**Finding the pressure at which Y3Pd4 (R-3) reaches a set density**

This search finds the pressure that gives Y3Pd4 (R-3) a density of 8.242 g/cm³, within 0.020 g/cm³. Each run is a PET-OMAD-S calculation in UPET. Only the settings 0, 1, 2 and 4 GPa can be computed.

At 1 GPa, the first run yields 8.331 g/cm³. The current value is too high, and pressure raises the density. This points to 0 GPa as the next setting. It gives 8.245 g/cm³. The result lies close enough to 8.242 g/cm³, within the tolerance, and the search is complete.